**Steering the lattice parameter c of NbCoO4 (Cmmm) with the pressure**

The goal is to find the pressure at which the lattice parameter c of NbCoO4 (Cmmm) comes to 2.9574 Å, give or take 0.0020 Å. The tool for this is PBEsol, run in GPAW 26.7.0. Runs were possible at a fixed set of values, namely 0, 5, 10 and 15 GPa.

At 0 GPa, the first calculation yields 2.9714 Å. So far the value is too high. Physics tells us that pressure usually shortens the lattice parameters. That points the search toward 10 GPa. The run there gives 2.9454 Å. Drawing a straight line through the last two results points to about 5.4 GPa. The closest setting we can use is 5 GPa. It gives 2.9579 Å. This result is close enough to the target of 2.9574 Å. The search is over after three runs.